### Finding the biaxial strain in the (0001) plane at which Ge3N4 (P6_3/m) reaches a given minimum direct gap

The question is this. At which biaxial strain in the (0001) plane does the minimum direct gap of Ge3N4 (P6_3/m) reach 1.778 eV, within 0.020 eV? Calculations with PBE in VASP will answer it. The crystal structures had been relaxed beforehand with PBEsol. Calculations are available only at the following settings: 0, +0.5, +1 and +1.5 %.

The search starts at +0.5 %, which gives 1.896 eV.

The value is too high, but one run gives no direction. A further run at 0 % is needed. It yields 2.002 eV.

A linear estimate from the last two results points to about +1.06 %. We take the closest setting, +1 %, and obtain 1.781 eV.

That value falls within the tolerance, and the search stops here.